# Maximum zone-centre phonon frequency without LO shift of crystals of space group R-3m: search for a target value

To find which of 9 crystals of space group R-3m has a maximum zone-centre phonon frequency without LO shift of 171 cm⁻¹ within 20 cm⁻¹, candidates are calculated singly with PET-OMAD-S in UPET. Below, each candidate is listed with its known mean atomic mass.

\begin{tabular}{lr}
\hline
candidate & mean atomic mass (u) \\
\hline
YSc6N7 & 33 \\
KYO2 & 40 \\
HgPbTe2 & 166 \\
MgZn4GaOs2 & 92 \\
YTlTe2 & 137 \\
KScO2 & 29 \\
Ta2Nb3C5 & 70 \\
LiSbS2 & 48 \\
KLaO2 & 53 \\
\hline
\end{tabular}

Earlier results for crystals of space group R-3m show that those with a higher mean atomic mass mostly have a lower maximum zone-centre phonon frequency without LO shift. This trend guided the choice of candidates.

The first candidate is KYO2, with a maximum zone-centre phonon frequency without LO shift of 464 cm⁻¹. Too high, so the search moves to a higher mean atomic mass. MgZn4GaOs2, with 92 u, gives 303 cm⁻¹. A straight line through the last two results puts the target at a mean atomic mass of about 135 u. YTlTe2 comes nearest among those left, at 137 u, and gives 176 cm⁻¹. The crystal matches the target of 171 cm⁻¹. The search ends after three runs.